For Ba2SrTi3O9 (Cmmm), the task is to find the share of Ti replaced by Hf at which the volume per atom comes to 12.8 Å³, give or take 0.1 Å³. The runs were done with PBE in VASP. One thing to be aware of is that the setting cannot be varied freely. Runs are possible at 0, 33.3, 66.7 and 100 % and at no other values.

The first run, at 66.7 %, gives 14.0 Å³. That is too high, and one run alone does not tell which way to go, so the second run is at 33.3 %. It gives 13.4 Å³.

This is closer, but still short of the target. So I went on to 0 %, which gives 12.8 Å³. Since this is within the tolerance, the search is finished, with three runs in total.